At which share of Ba replaced by Sr does the mean nearest-neighbour distance of BaSiN2 (Cmce) reach 1.9368 Å, within 0.0030 Å? I answer this with PBEsol calculations in VASP 6.6.1. The available settings are 0, 25, 50, 75 and 100 %, and I have no runs between them.

I start at 50 %, which gives 1.9730 Å.

The result lies above the target, but the direction is not yet clear from one run, so I try 0 %. That gives 2.0018 Å.

The direction was wrong. At 75 %, on the other side, I get 1.9533 Å.

That moved in the right direction but fell short, so the next run is at 100 %, further on, with 1.9360 Å.

With this, the search is done. The result is within the tolerance, and it took four runs.